The question addressed here is which of 12 crystals of three elements reaches a formation energy of −1.9232 eV/atom, allowing a deviation of 0.0900 eV/atom. Candidates were calculated singly with MS0 in VASP.

Earlier calculations provide the volume per atom for every candidate, as given in the following table.

\begin{tabular}{lr}
\hline
candidate & volume per atom (Å³) \\
\hline
YZrN2 (R-3m) & 13.1 \\
Mg3Cd2O5 (R-3m) & 10.9 \\
ZrTiO4 (I-4m2) & 13.0 \\
CuScO2 (P6\_3/mmc) & 13.0 \\
In3AsP2 (Imm2) & 26.8 \\
TiNiSi4 (R-3m) & 14.6 \\
HfNiSi4 (R-3m) & 15.3 \\
ZrTiGe (P4/nmm) & 18.3 \\
HfRu2Si2 (I4/mmm) & 15.2 \\
ZrNiSi4 (R-3m) & 15.6 \\
HfTiSe4 (P2\_1) & 22.2 \\
LuZrN2 (R-3m) & 12.5 \\
\hline
\end{tabular}

For crystals of three elements, earlier results indicate that the formation energy is mostly higher where the volume per atom is larger. The choice of candidates follows this tendency.

1. The first candidate is HfNiSi4, whose formation energy comes out as −0.1841 eV/atom.
2. The value lies above the target. Mg3Cd2O5, whose volume per atom is smaller at 10.9 Å³, is therefore calculated next and gives −2.1247 eV/atom.
3. The last two results define a straight line. It reaches the target at a volume per atom of about 11.4 Å³. Among those left, LuZrN2 is closest, at 12.5 Å³, and gives −1.8745 eV/atom.

The result falls within the tolerance, so this crystal is the one that was looked for, and the search ends after three runs.